# Finding the biaxial strain in the (100) plane at which Mg6ZnO7 (C2/m) has the required density

Calculations with SevenNet-l3i5 in SevenNet serve to determine the biaxial strain in the (100) plane at which Mg6ZnO7 (C2/m) reaches a density of 3.961 g/cm³, within 0.006 g/cm³. Calculations can be carried out only at the following settings: -1, -0.5, 0, +0.5 and +1 %.

At 0 %, the first run gives 3.944 g/cm³.

It is known that stretching a crystal usually lowers its density. With the current value too low, the search moves to -0.5 %, and the run returns 3.973 g/cm³. Since -0.5 % and 0 % are adjacent settings whose results enclose the target of 3.961 g/cm³, no further setting can be tried, and neither result is within the tolerance. The closest value is 3.973 g/cm³, from -0.5 %. By linear interpolation, the target would be reached at about -0.29 %.